The question here is which biaxial strain in the (001) plane brings the mean nearest-neighbour distance of Ca2TiGeN4 (I-4) to 2.0023 Å within 0.0006 Å, and we address it with PBEsol in Quantum ESPRESSO 7.5. Only the settings -3, -2, -1 and 0 % were available for the calculations, and any answer must be drawn from them.

We begin at 0 %, which yields 2.0108 Å.
The value so far was too high. Because stretching a crystal usually moves its atoms apart, the next run used -2 %, which gave 2.0024 Å.
The result falls within the tolerance, which ends the search after two runs.